## Pressure as a control on the band gap of MgF2 (rutile)

We search for the pressure that brings the band gap of MgF2 (rutile) to 7.46 eV, with a tolerance of 0.03 eV. Each run uses PBE in Elk. Structure relaxation was done separately, with PBEsol, before these runs. The calculations can be set up for the following settings and no others: 0, 3, 6 and 9 GPa.

The search begins at 0 GPa, with a result of 7.10 eV. The first result, taken at an end of the range, was too low. This leaves only one direction open. Running with 3 GPa gives 7.29 eV. Fitting a straight line to the last two results puts the target near 5.7 GPa. The run at 6 GPa, the nearest setting, gives 7.47 eV. This meets the target of 7.46 eV within the tolerance, and the search stops.